The task is to find the pressure at which Ti2CuW3 (C2) has a volume per atom of 15.052 Å³, within 0.040 Å³. The runs use PET-OMAD-S in UPET. Only the following settings are available: 0, 3, 6 and 12 GPa.

To begin, 0 GPa is tried, giving 15.262 Å³. So far the result is too high, and pressure lowers the volume per atom. This points to 6 GPa as the next setting. It gives 14.823 Å³. A straight line through the last two runs reaches the target at about 2.9 GPa. The nearest available setting is 3 GPa, which gives 15.034 Å³. Here the result meets the target of 15.052 Å³ within the tolerance, and the search is finished.